Calculations with PBEsol in VASP were used to determine the thickness of a film with (11-20) faces at which AlBPN (R3m) attains a mean nearest-neighbour distance of 1.715 Å, within 0.001 Å. Within this study, runs can be made at 4.7, 6.3, 7.9 and 9.5 Å and at no other setting.

A first calculation at 4.7 Å results in 1.687 Å. 6.3 Å was tried next, because the first run, made at the end of the range of settings, gave a value that was too low and left candidates on one side only. It gave 1.694 Å. Continuing beyond the previous setting to 7.9 Å gives 1.708 Å. The last step went in the right direction but not far enough, so we continued to 9.5 Å, which gives 1.715 Å. This meets the target: at 9.5 Å, the value is 1.715 Å, after four runs in total.